For Cd8TeSe3S4 (Pm), which share of Cd replaced by Zn gives a mean nearest-neighbour distance of 2.38 Å? Within 0.01 Å is close enough. Calculations with PET-OMAD-S in UPET will tell. Only a fixed set of settings is allowed: 0, 12.5, 50, 87.5 and 100 %.

Run one, at 100 %, returns 2.36 Å. Starting at an extreme setting gave a value that was too low. Only one direction is now open. The next run uses 87.5 % and returns 2.38 Å. The target is met, so the search finishes.